At which biaxial strain in the (0001) plane does the band gap of SiPbP2 (R3m) reach 0.564 eV, within 0.050 eV? This section answers the question with HSE06 calculations in VASP. Note the two steps: the structures were relaxed with PBE+D3(BJ), and the properties were calculated afterwards with a different method. Keep in mind that the settings are fixed in advance. Only -1.6, -0.8, 0, +0.8 and +1.6 % can be used.

The search begins with a run at 0 %, which gives 0.688 eV. The value is above the target. With only one run, the direction is not yet known, so we try -1.6 % next, which gives 0.231 eV. If we draw a straight line through the last two results, it meets the target at roughly -0.43 %. We use the closest setting, -0.8 %, and obtain 0.460 eV. The target 0.564 eV lies between the results for -0.8 % and 0 %, which are neighbouring settings, but neither result is within the tolerance. The closest is -0.8 %, with 0.460 eV. A straight line between the two results reaches the target at about -0.44 %.

The following table shows each of the runs described above, in chronological order.

```json
[
  {"strain (%)": 0, "band gap (eV)": 0.688},
  {"strain (%)": -1.6, "band gap (eV)": 0.231},
  {"strain (%)": -0.8, "band gap (eV)": 0.460}
]
```